**Search among crystals of space group P-6m2 for a specified elastic constant C44**

Among 9 crystals of space group P-6m2, one is sought whose elastic constant C44 equals 39.4 GPa to within 2.0 GPa. Calculations with SevenNet-0 in SevenNet 0.13.0 are made for a single candidate at a time. Earlier calculations give the following values of volume per atom for the candidates.

| candidate | volume per atom (Å³) |
|---|---|
| TiTaCu2 | 15.28 |
| Sc4AgPb | 22.99 |
| Ru4SiGe | 13.85 |
| NiRu5 | 13.31 |
| VCr2N3 | 8.47 |
| Zr3Hf | 23.23 |
| TaVCN | 11.60 |
| VW2N3 | 9.96 |
| VMo2N3 | 9.70 |

In earlier work on crystals of space group P-6m2, those with a larger volume per atom were mostly found to have a lower elastic constant C44. Candidates are picked with this in mind.

1. First to be calculated is Zr3Hf, with an elastic constant C44 of 13.2 GPa.
2. With the value below the target, a candidate with a smaller volume per atom is needed, and TiTaCu2 (15.28 Å³) gives 40.3 GPa.

This is the crystal that was sought, and the search ends here.